## Substitution energy across oxygen-doped crystals and the search for a target value

The task is to pick out, from 12 oxygen-doped crystals, a crystal whose substitution energy is -2.55 eV within 0.10 eV. Each candidate is calculated in turn with r2SCAN, using VASP.

We already have the change in volume per atom of each candidate from earlier calculations. I have listed them here:

```
candidate,crystal structure,defect,change in volume (%)
Si3Sn3N8,P-6,"O-doped, cell of 28 atoms",1.18
Si3Ge3N8,R3,"O-doped, cell of 28 atoms",1.74
LiF,rock salt,"O-doped, cell of 54 atoms",0.52
Hf2InC,P6_3/mmc,"O-doped, cell of 32 atoms",-0.83
SrHfB2C2,P-3m1,"O-doped, cell of 24 atoms",5.24
HfTi2N3,I4/mmm,"O-doped, cell of 30 atoms",0.17
HfTi3N4,R-3m,"O-doped, cell of 32 atoms",0.19
Ge3N4,P31c,"O-doped, cell of 28 atoms",1.85
Ti8N5,P-4m2,"O-doped, cell of 26 atoms",-0.12
Zr2N,P4_2/mnm,"O-doped, cell of 24 atoms",-0.15
Ba3NaN,P6_3/mmc,"O-doped, cell of 30 atoms",-0.85
InAlN2,R3m,"O-doped, cell of 28 atoms",0.35
```

For oxygen-doped crystals, earlier results suggest that the change in volume per atom and the substitution energy mostly rise together: a larger change in volume per atom tends to mean a higher substitution energy. I chose the candidates with this in mind.

I started with O-doped Ba3NaN, which gave -3.39 eV.

Since the result is below the target, I moved to a larger change in volume per atom and took O-doped Zr2N (-0.15 %), which gave -1.72 eV.

From the two latest results, a straight line suggests a change in volume per atom of roughly -0.50 %. Among the remaining candidates, O-doped Hf2InC is closest with -0.83 %. Its result was -2.50 eV.

Since that is close enough to -2.55 eV, this crystal is the one the search was meant to find, and the search ends after three runs.